Exercise: screening point defects in crystals that contain nitrogen for a chosen change in volume per atom

Among 8 point defects in crystals that contain nitrogen, which one has a change in volume per atom of 0.32 %, within 0.08 %? I find out with HSE06 calculations in the unnamed plane-wave code, one crystal at a time.

For each candidate, the distance to the site's neighbours is known from earlier work, and I collect the values in the following table.

```
candidate   crystal structure                                            defect  mean distance to neighbours (Å)
ZrN                 rock salt                                          12.5% Ru                            2.375
Hf2TiN3                P2_1/m                                            25% Zr                            2.264
ZrHfN2                  P-6m2                        Ta-doped, cell of 36 atoms                            2.224
NbN                   WC type                                            25% Mo                            2.196
TiN                 rock salt                        Lu-doped, cell of 32 atoms                            2.206
MoN                    P6_3mc                        Fe-doped, cell of 32 atoms                            2.162
Zr3SiGe2N8               Imm2                        Nb-doped, cell of 28 atoms                            2.134
Al3AsN2                 I-4m2  20% Se, −0.75% biaxial strain in the (001) plane                            2.393
```

Among point defects in crystals that contain nitrogen, earlier results show that a larger distance to the site's neighbours mostly comes with a larger change in volume per atom. So I use the distance to the site's neighbours to decide which candidate to try.

The first candidate is Fe-doped MoN, and its change in volume per atom comes out as -0.05 %. This is too low, so I take a crystal with a larger distance to the site's neighbours next: NbN with 25% Mo, whose distance to the site's neighbours is 2.196 Å. It gives -2.06 %. This does not follow the rule of thumb: the result for NbN with 25% Mo is further from the target. So distance to the site's neighbours is not everything, and the search goes on. Since the value is too low, I move to ZrN with 12.5% Ru, whose distance to the site's neighbours is larger at 2.375 Å. The result is 1.03 %. The result is above the target. I therefore choose Hf2TiN3 with 25% Zr, with a smaller distance to the site's neighbours of 2.264 Å, and get 0.35 %. This is the crystal I was looking for, so the search ends after four runs.